### Finding a crystal with a target density of states near the Fermi level among crystals that contain tungsten

Which of 12 crystals that contain tungsten has a density of states near the Fermi level of 0.582 states/eV per atom, within 0.030 states/eV per atom? To answer this, we run r2SCAN calculations in Quantum ESPRESSO 7.5, one candidate at a time. Before these calculations, we relax the crystal structures with PBEsol. The table below lists the known mean atomic mass of each candidate.

| candidate | structure | mean atomic mass (u) |
|---|---|---|
| TiV2WSi4 | Pmm2 | 55.74 |
| ZrTaW2Si4 | Pm | 94.02 |
| NbW3 | P4/mmm | 161.11 |
| WMoSi4 | P4/mmm | 65.36 |
| MnCo2Ni2W5 | P4/mmm | 120.94 |
| Nb2WCN2 | P3m1 | 68.28 |
| ZrTa3WC5 | Cm | 87.80 |
| TiW6 | Fmmm | 164.42 |
| CoIrRuW | Pmmm | 134.02 |
| WMo3 | P4/mmm | 117.92 |
| TaCo6W | P4/mmm | 89.80 |
| VWN2 | P-3m1 | 65.70 |

The choice follows a trend from earlier results. In crystals that contain tungsten, the density of states near the Fermi level is mostly higher when the mean atomic mass is higher.

Our first calculation treats ZrTa3WC5 and gives a density of states near the Fermi level of 0.318 states/eV per atom. Since the last value is too low, the next candidate is MnCo2Ni2W5, with a higher mean atomic mass of 120.94 u. We obtain 1.141 states/eV per atom. We fit a straight line to the last two results and obtain a mean atomic mass of about 98.43 u for the target. The closest remaining candidate, ZrTaW2Si4 with 94.02 u, gives 0.583 states/eV per atom. The search stops here, after three runs, because this crystal meets the target closely enough.